## Finding a target maximum zone-centre phonon frequency without LO shift among crystals that contain indium

The task is to find which of 11 crystals that contain indium has a maximum zone-centre phonon frequency without LO shift of 685.46 cm⁻¹, within 20.00 cm⁻¹. We calculate the maximum zone-centre phonon frequency without LO shift for one candidate at a time with PET-MAD-S 1.6 in UPET. We start from the bulk modulus of each candidate, which earlier calculations provide. The table shows the values.

```json
[
  {"candidate": "Al3In3Sb5P", "structure": "P3m1", "bulk modulus (GPa)": 49.8},
  {"candidate": "NaIn5S8", "structure": "F-43m", "bulk modulus (GPa)": 61.5},
  {"candidate": "ScInN2", "structure": "Pmmn", "bulk modulus (GPa)": 192.3},
  {"candidate": "MgZrInRu", "structure": "P4mm", "bulk modulus (GPa)": 82.6},
  {"candidate": "AlGa5InSb7", "structure": "R3m", "bulk modulus (GPa)": 47.3},
  {"candidate": "InAuSn2", "structure": "P-3m1", "bulk modulus (GPa)": 44.7},
  {"candidate": "NaInICl", "structure": "P4/mmm", "bulk modulus (GPa)": 18.3},
  {"candidate": "GaInTeS2", "structure": "Imm2", "bulk modulus (GPa)": 24.2},
  {"candidate": "ScAl2In3N6", "structure": "P31m", "bulk modulus (GPa)": 162.6},
  {"candidate": "In3AsPN", "structure": "P3m1", "bulk modulus (GPa)": 74.8},
  {"candidate": "Li2AlInSe4", "structure": "I-4", "bulk modulus (GPa)": 35.8}
]
```

Earlier results for crystals that contain indium show that those with a higher bulk modulus mostly have a higher maximum zone-centre phonon frequency without LO shift. We use this to guide the choice.

First we calculate NaIn5S8 and get 361.76 cm⁻¹. The value is below the target, so we go to a higher bulk modulus. ScAl2In3N6, with 162.6 GPa, gives 695.63 cm⁻¹. With this result, the crystal we were after has been found.